Finding the pressure that gives Hf2TiPb3O9 (P4/mmm) a target volume per atom

Goal: the pressure at which Hf2TiPb3O9 (P4/mmm) has a volume per atom of 12.74 Å³, within 0.04 Å³. Calculations with MS2 in VASP. Choice of setting is restricted to 0, 4, 8 and 12 GPa.

Start at 0 GPa, giving 13.25 Å³. Value too high. Because pressure lowers the volume per atom, the search moves to 8 GPa. Result: 12.74 Å³. That meets the target of 12.74 Å³ within tolerance after two runs. Search complete.